For C (diamond) I wanted the pressure at which the density reaches 3.57 g/cm³, within 0.01 g/cm³. I searched for it with r2SCAN calculations in the unnamed code. The settings are limited to -2, -1, 0, 1.8, 4.2, 9, 18, 30, 45 and 60 GPa, so any run has to use one of them.

At 0 GPa, the first run gave 3.54 g/cm³. The current value is too low. Pressure raises the density, so I chose 30 GPa as the next setting. It gave 3.75 g/cm³.

A linear estimate from the last two runs points to about 4.3 GPa. I used 4.2 GPa, the closest available setting, and it gave 3.57 g/cm³. Since this lies within the tolerance, no further runs were needed. The search took three runs in total.